# Screening crystals that contain germanium by effective electron mass

The aim is to find, among 13 crystals that contain germanium, one with an effective electron mass of 0.42 mₑ, give or take 0.04 mₑ. Candidates are calculated one by one with mBJ in VASP 6.6.1. Structure relaxation was done separately, with r2SCAN, ahead of the calculations reported here. Here is the band gap for each candidate, taken from earlier calculations.

| candidate | band gap (eV) |
|---|---|
| HfSiGe2O8 (Pmmm) | 3.39 |
| HfSi2GeO8 (P-1) | 4.65 |
| MgCdGePbO6 (R3) | 1.63 |
| TiHg4GeSe8 (C2) | 1.33 |
| GePbH2O4 (I-42d) | 5.32 |
| SiGeO4 (I-4) | 7.68 |
| Mg2HfGeO6 (R3) | 6.11 |
| ZrGe2O6 (Immm) | 2.29 |
| ZrHf2GeO8 (Cm) | 5.05 |
| Y2Ge2O7 (C2/c) | 6.24 |
| In2Ge2O7 (C2/m) | 4.32 |
| SiGe2Sn3N8 (Pm) | 2.14 |
| MgGeO3 (R32) | 4.94 |

Previous results for crystals that contain germanium point to a simple pattern. Where the band gap is larger, the effective electron mass is mostly larger as well, and the search follows that.

We start with Mg2HfGeO6. Its effective electron mass comes out at 0.61 mₑ.

That is too high, so a crystal with a smaller band gap is next: GePbH2O4, whose band gap is 5.32 eV. It gives 1.81 mₑ.

The result for GePbH2O4 moved away from the target, against the rule of thumb, so band gap is not all that counts. The search goes on. Since the value exceeds the target, a crystal with a smaller band gap is chosen next. This is MgCdGePbO6, at 1.63 eV, which gives 0.33 mₑ.

A linear estimate from the last two results points to a band gap of about 1.85 eV. The closest remaining candidate is SiGe2Sn3N8 (2.14 eV), which gives 0.26 mₑ.

Here the rule of thumb fails: SiGe2Sn3N8 lands further from the target. Band gap is clearly only part of the picture. The search continues. Since the value falls short, we turn to HfSiGe2O8, with a larger band gap of 3.39 eV. The result is 0.43 mₑ.

That matches 0.42 mₑ closely enough, so this crystal is the one.